The biaxial strain in its plane is varied until the minimum direct gap of In4Se3S (single layer) lies within 0.02 eV of 1.41 eV. The minimum direct gap is obtained with PBE in VASP. Only the settings 0, +0.8, +1.6 and +2.4 % are available for calculation.

Run 1 is at 0 % and gives 1.53 eV. At the starting setting, which lies at one end of the range, the value came out too high. All remaining candidates lie on one side of this setting. Of these, +1.6 % was run next. Its result is 1.28 eV.

A straight line through the last two runs reaches the target at about +0.77 %. The nearest available setting is +0.8 %, which gives 1.40 eV. This result matches the target of 1.41 eV within the tolerance. The search ends here, after three runs.